We search 11 point defects in crystals that contain antimony for one with a substitution energy of -0.46 eV, within 0.06 eV, and calculate the substitution energy with rev-vdW-DF2 in Quantum ESPRESSO 7.5 for one candidate at a time.

The candidates and their changes in volume per atom, known from earlier calculations, appear in the table.

\begin{tabular}{lrrr}
\hline
candidate & crystal structure & defect & change in volume (\%) \\
\hline
SnBiSbSe4 & R3m & As-doped, cell of 28 atoms & -1.737 \\
GeSb2Te4 & R3m & Au-doped, cell of 28 atoms & -1.989 \\
GeSb2Te3S & R3m & Bi-doped, cell of 28 atoms & 0.594 \\
GaGe2SbTe5 & P3m1 & Mg-doped, cell of 36 atoms & 0.743 \\
GeSb2S4 & R3m & Pb-doped, cell of 28 atoms & -0.162 \\
GeSb4Te7 & P-3m1 & Pb-doped, cell of 36 atoms & 0.085 \\
GeSb2Te2S2 & R3m & Pb-doped, cell of 28 atoms & 0.262 \\
GeSb2Te2Se2 & R3m & Cd-doped, cell of 28 atoms & -1.266 \\
SbSeI & P2\_1/c & Br-doped, cell of 36 atoms & -0.654 \\
GeBiSbTe4 & R3m & Ga-doped, cell of 28 atoms & -0.505 \\
AlGe2SbTe5 & P3m1 & Bi-doped, cell of 36 atoms & -0.610 \\
\hline
\end{tabular}

For point defects in crystals that contain antimony, earlier results show that the substitution energy mostly falls as the change in volume per atom rises, with a larger change in volume per atom giving a lower substitution energy. This steers the search. We start with Bi-doped AlGe2SbTe5, which gives 1.01 eV. We are above the target and move to a larger change in volume per atom: Mg-doped GaGe2SbTe5, at 0.743 %, yields -1.10 eV. The linear estimate through the last two points is a change in volume per atom of 0.333 %. The nearest candidate still open is Pb-doped GeSb2Te2S2, with 0.262 %. The result is -0.43 eV. With this result the crystal matches -0.46 eV, and the search stops after three runs.